Searching crystals of space group P4/mmm for a wanted transverse speed of sound

The goal is a transverse speed of sound of 3.28 km/s, within 0.08 km/s. There are 13 crystals of space group P4/mmm to choose from, and each is calculated with PET-OMat-S in UPET only when needed. The mean atomic mass of each candidate is already known and is listed below:

```
candidate      mean atomic mass (u)
Mg2Mn2N                        34.5
CsCd4P3                        84.4
AgMo                          101.9
Al7Cu2Ru5                      58.7
Zr2NiPt                       109.1
Fe2Ni2Pt5Si                   123.3
Ti2CuIr                        87.9
ZrMoN2                         53.8
NbCo6W                         78.8
Al3Co2Ag                       51.1
NbAl3Ni2                       48.5
Ca2TiNiO6                      28.3
MnFeCo2Ni2Pt2                  92.0
```

Among crystals of space group P4/mmm, earlier results show that a higher mean atomic mass mostly goes with a lower transverse speed of sound. We use this to choose the next candidate.

1. First, CsCd4P3 is calculated, giving 1.67 km/s.
2. That is too low, so the next candidate should have a lower mean atomic mass: Mg2Mn2N, with 34.5 u. It gives 3.42 km/s.
3. The last two results, joined by a straight line, point to a mean atomic mass of about 38.5 u. Of those left, NbAl3Ni2 with 48.5 u is nearest. It yields 3.71 km/s.
4. Against the rule of thumb, NbAl3Ni2 takes the result further from the target. Clearly mean atomic mass is not the only factor, and the search continues. With the value above the target, Al7Cu2Ru5 is chosen for its higher mean atomic mass of 58.7 u. It yields 3.55 km/s.
5. Next, a linear estimate from the last two results gives a mean atomic mass of about 75.9 u, so NbCo6W (78.8 u) is calculated. It gives 3.33 km/s.

Since the result lies within the tolerance, the search is over and this crystal is the one sought.